# Search among crystals of space group P3m1 that contain copper by density of states near the Fermi level

Which of 13 crystals of space group P3m1 that contain copper has a density of states near the Fermi level of 0.575 states/eV per atom, within 0.020 states/eV per atom, is determined by calculating the density of states near the Fermi level for one candidate at a time with PBE in CP2K.

The volume per atom of each candidate is known from earlier calculations and is listed below.

\begin{tabular}{lr}
\hline
candidate & volume per atom (Å³) \\
\hline
YCuTeO & 21.62 \\
GaCuS2 & 19.61 \\
InCuAg & 17.93 \\
InCuPd & 16.49 \\
AlCu & 14.06 \\
CuPt & 14.11 \\
Al3CuIrMo3 & 15.95 \\
Al2Ni2Cu & 13.47 \\
Al3NiCu & 14.44 \\
NiCuRu2 & 12.98 \\
Al3CuIr & 15.66 \\
Al2GaCu2 & 15.31 \\
Al3CuPt & 15.83 \\
\hline
\end{tabular}

The choice is guided by earlier results for crystals of space group P3m1 that contain copper, in which a larger volume per atom mostly came with a lower density of states near the Fermi level.

The density of states near the Fermi level of Al3NiCu, taken first, comes out as 0.203 states/eV per atom.

As the last value lies below the target, NiCuRu2, with a smaller volume per atom of 12.98 Å³, follows. It yields 1.124 states/eV per atom.

A straight line through the last two results puts the target at a volume per atom of about 13.85 Å³. Of the remaining candidates, AlCu comes nearest (14.06 Å³) and gives 0.288 states/eV per atom.

A straight-line estimate through the last two results gives a volume per atom of about 13.69 Å³. The nearest remaining candidate, Al2Ni2Cu at 13.47 Å³, yields 0.567 states/eV per atom.

This is the crystal that was looked for. The search is concluded after four runs.